For SrCu2O2 (I4_1/amd), the strain along [001] under uniaxial stress giving a band gap of 1.921 eV, with a tolerance of 0.005 eV, was searched for. The calculations were carried out at the optB86b-vdW level using VASP 6.6.1. Calculations can be performed only at the following settings: -2, -1, 0, +1 and +2 %.

Initially, +1 % was used, and 1.825 eV was obtained. The first value lies below the target. To establish which way to proceed, a second run was carried out at +2 %. The result was 1.784 eV. The last two results, joined by a straight line, place the target at about -1.3 %. At -1 %, the nearest setting available, 1.905 eV was obtained. Although the change was in the right direction, it was insufficient. A run at -2 %, further on, yielded 1.918 eV. The target of 1.921 eV is thus met within the tolerance, and the search is ended after four runs.

All runs described above are listed in the table below in the order in which they were performed.

```json
[
  {"strain (%)": 1, "band gap (eV)": 1.825},
  {"strain (%)": 2, "band gap (eV)": 1.784},
  {"strain (%)": -1, "band gap (eV)": 1.905},
  {"strain (%)": -2, "band gap (eV)": 1.918}
]
```